The goal is a crystal with a work function of 5.245 eV, within 0.050 eV, from among 8 single layers that contain tellurium. Each candidate is computed separately using revPBE in GPAW. For each candidate, the mean nearest-neighbour distance is already available from previous calculations.

```
candidate  mean nearest-neighbour distance (Å)
In2Te3                                  2.9720
ReTe2                                   2.7109
NbTe2                                   2.8246
ReWTe4                                  2.7136
PtWTe4                                  2.7466
Ga2Te2Se                                2.7644
TiTe2                                   2.7954
ZrSnTe4                                 2.9389
```

Previous results for single layers that contain tellurium relate the two properties. Those with a larger mean nearest-neighbour distance mostly have a larger work function, and this directs the choice.

The calculation for ReWTe4, the first candidate, yields 4.251 eV. Since the value is too low, the search moves to a larger mean nearest-neighbour distance. ZrSnTe4, with 2.9389 Å, gives 5.234 eV. This is the crystal sought. The search ends after two runs.